Selecting among crystals of three elements by effective electron mass

This part of the data set looks for a crystal among 10 crystals of three elements whose effective electron mass is 0.51 mₑ, to within 0.01 mₑ. Candidates are calculated one after the other with GLLB-SC in GPAW 26.7.0. Structural relaxation was done in a separate, earlier step with r2SCAN+rVV10, and the values here were computed on the resulting structures.

Earlier calculations supply the band gap of the candidates, and the table below gathers these values.

```
candidate  structure  band gap (eV)
Sn4Se3S           Pm            1.1
MgSnS2        P4/nmm            1.4
Ga2SeS         P-6m2            2.1
Ge2TeSe       Pmc2_1            1.1
GeICl           Pnma            3.9
Ge4Te3S           Pm            0.3
Ge2TeSe       P2_1/m            1.0
Ge3PbSe4          Pm            1.3
Ga2BN3          Amm2            4.2
GaBN2          P-62m            4.9
```

In earlier results for crystals of three elements, a larger effective electron mass mostly appears together with a larger band gap, and the search used this relation to decide which candidates to calculate.

The search begins with Ge4Te3S, and the calculation gives 0.19 mₑ. The result is too low. A crystal with a larger band gap is chosen next, namely GeICl, with 3.9 eV, and the calculation gives 0.46 mₑ. A linear estimate from the last two results suggests a band gap of about 4.6 eV. Among the crystals not yet calculated, GaBN2 is the closest, at 4.9 eV, and its result is 0.51 mₑ. This crystal is therefore the one the search was looking for, found after three runs.